Here the question is which of 9 crystals of space group P-3m1 gives a density of 9.7 g/cm³. A deviation of 0.2 g/cm³ is allowed. The density is calculated candidate by candidate, using LDA in SIESTA 5.4.2. The table lists the mean atomic mass of each candidate. These values are already known.

```
candidate,mean atomic mass (u)
MgAl2H8,7.8
TaSn2S6,67.9
BaPb2P2,122.7
Pt2Bi2Te5,160.7
Sc2BN3,23.8
GeSn3Se8,88.4
HfCrSb2,118.5
WMo2N3,69.6
Ti3CN2,30.6
```

The choice is guided by earlier results. In crystals of space group P-3m1, the mean atomic mass and the density mostly rise together. A higher mean atomic mass points to a higher density. TaSn2S6 is calculated first. The result is 5.6 g/cm³. Too low. The next candidate needs a higher mean atomic mass. That is BaPb2P2, at 122.7 u. Its result is 7.1 g/cm³. The value is too low. The next crystal, Pt2Bi2Te5, has a higher mean atomic mass: 160.7 u. It gives 10.0 g/cm³. Consider where the search now stands. Judging by the results and the search rule, the wanted mean atomic mass lies between 122.7 u and 160.7 u. Every candidate still untried falls outside this interval. The best result so far is that of Pt2Bi2Te5. It reached 10.0 g/cm³. The search therefore closes without a match.